### Setting the volume per atom of Sn4TeSe2S5 (Cm) by biaxial strain in the (001) plane

Target: a volume per atom of 26.63 Å³ for Sn4TeSe2S5 (Cm), to within 0.04 Å³, by varying the biaxial strain in the (001) plane. Calculations were done with PET-MAD-S 1.6 in UPET 0.3.1. We can carry out calculations at 0, +0.75, +1.5 and +2.25 %, and at no other settings.

A first calculation at 0 % yields 25.80 Å³. At this stage the value is too low. Given that stretching a crystal usually gives it more volume, the next setting is +1.5 %, at 26.36 Å³. From the last two runs, a linear estimate gives roughly +2.22 %. The run at +2.25 %, the closest available, yields 26.64 Å³. This is close enough to 26.63 Å³, and the search ends after three runs.